Finding the biaxial strain in the (10-10) plane that gives Mg5ZnO6 (P31m) a target mean nearest-neighbour distance

You vary the biaxial strain in the (10-10) plane for Mg5ZnO6 (P31m) until its mean nearest-neighbour distance comes to 1.9789 Å within 0.0009 Å. The calculations run in UPET 0.3.1 with PET-MAD-S 1.6. Only the settings 0, +1, +2 and +3 % are available for runs.

A first calculation at 0 % gives 1.9681 Å.

The current value is too low. From physics we know that stretching a crystal usually moves its atoms apart, so +1 % is the sensible next choice. It yields 1.9735 Å.

Drawing a straight line through the last two results puts the target near +2.0 %. The run at +2 %, the nearest setting, gives 1.9794 Å.

This lies within the tolerance, so the search stops.